Finding the biaxial strain in the (0001) plane that gives Zr4CN3 (R-3m) a wanted strain normal to the plane

We want the strain normal to the plane of Zr4CN3 (R-3m) to come to -1.312 %, within 0.200 %, by changing the biaxial strain in the (0001) plane. Calculations with PBEsol in VASP show when it does. Only the settings -2.4, -1.2, +1.2 and +2.4 % are available for runs.

Start with -1.2 %: the result is 0.906 %.

So far the result is too high. We know that a crystal that is stretched in a plane usually gets thinner across it, so we move to +1.2 % and get -0.872 %.

We need to go further in the same direction. At +2.4 %, the result is -1.697 %.

Here the search ends without a match. The results for +1.2 % and +2.4 % bracket -1.312 %, but neither is close enough. The best available is +2.4 %, giving -1.697 %. Straight-line interpolation puts the target at about +1.8 %.